Which of these 10 crystals that contain magnesium has a band gap of 3.19 eV, within 0.10 eV? We calculate the band gap one candidate at a time, using HSE06 in VASP. Before these calculations, the structures were relaxed with PBE.

For every candidate, the mean atomic mass is known in advance. It is given below.

| candidate | mean atomic mass (u) |
|---|---|
| Mg2ZnCd3Se2S4 (P3m1) | 61.5 |
| MgCd2Te3 (P3m1) | 105.3 |
| Mg2TeS (Cm) | 52.1 |
| Mg3ZnO4 (C2/c) | 25.3 |
| MgZnO2 (P4/mmm) | 30.4 |
| MgIn2SiO6 (P-6m2) | 37.8 |
| Mg2SiSnN4 (I-4) | 31.4 |
| Mg4ZnO5 (R-3m) | 24.3 |
| MgO (rock salt) | 20.2 |
| MgS (zinc blende) | 28.2 |

Earlier results for crystals that contain magnesium show that a higher mean atomic mass mostly goes with a smaller band gap. This guides the choice.

We start with Mg2ZnCd3Se2S4. Result: 2.51 eV.

The result is below target. We move to a lower mean atomic mass and pick MgIn2SiO6 (37.8 u). Result: 1.49 eV.

MgIn2SiO6 breaks the rule of thumb. Its result is further from the target, so the mean atomic mass alone is not enough. The search continues. A crystal with a lower mean atomic mass is required, as the last value is too low. MgO, whose mean atomic mass is 20.2 u, yields 6.20 eV.

A linear estimate puts the target at about 31.4 u in mean atomic mass. The nearest candidate left is Mg2SiSnN4, with 31.4 u. Result: 3.27 eV.

This is the crystal that was looked for. The search ends after four runs.